# Screening point defects in crystals that contain sulfur by change in volume per atom

The task is to find, among 14 point defects in crystals that contain sulfur, one with a change in volume per atom of 2.030 % within 0.200 %. Each candidate is calculated in turn with PBE+D3(BJ) in VASP 6.6.1.

Given data: the distance to the site's neighbours of every candidate, taken from earlier calculations.

```
candidate  crystal structure                                                               defect  mean distance to neighbours (Å)
ZrTiSe2S2               P3m1    I-doped, −3% biaxial strain in the (0001) plane, cell of 24 atoms                           2.8966
NbMoSe3S                P3m1                                           Br-doped, cell of 24 atoms                           2.5837
TaNbSe3S                P3m1                                           Cl-doped, cell of 36 atoms                           2.5404
MoTeS                     Pm                                                             12.5% Bi                           2.8576
ZrHfSe2S2               P3m1   Cl-doped, +1% biaxial strain in the (0001) plane, cell of 24 atoms                           2.6747
W2Mo2SeS7               P3m1                                                                25% V                           2.3964
PtSnS4                 P-3m1   Sb-doped, +2% biaxial strain in the (0001) plane, cell of 24 atoms                           2.6399
VMoSe2S2                P3m1                                            P-doped, cell of 24 atoms                           2.4188
ZrHfS4                 P-3m1  P-doped, +1.5% biaxial strain in the (0001) plane, cell of 24 atoms                           2.5719
Mo4SeS7                 P3m1                                                             14.3% Br                           2.6843
HfSn2SeS5               P3m1                                                               20% Sb                           3.0362
TiPb2S6                P-3m1                                           Ga-doped, cell of 36 atoms                           2.4856
Al2SeS                   R3m                                                             6.25% Fe                           2.3781
WSeS                   P-6m2                                           Nb-doped, cell of 24 atoms                           2.4513
```

Among point defects in crystals that contain sulfur, a larger distance to the site's neighbours has mostly gone with a larger change in volume per atom in earlier results, so the search uses this as a guide.

The first candidate is P-doped VMoSe2S2, with a change in volume per atom of -1.906 %.

That is too low, so a crystal with a larger distance to the site's neighbours comes next: MoTeS with 12.5% Bi, with a distance to the site's neighbours of 2.8576 Å. It gives -0.185 %.

The result lies below the target, so HfSn2SeS5 with 20% Sb, whose distance to the site's neighbours is larger at 3.0362 Å, is tried. It gives 3.371 %.

A straight line through the last two results puts the target at a distance to the site's neighbours of about 2.9688 Å. Of the crystals left, I-doped ZrTiSe2S2 comes nearest (2.8966 Å) and gives 1.999 %.

Since this result meets the target within the tolerance, this crystal is the answer.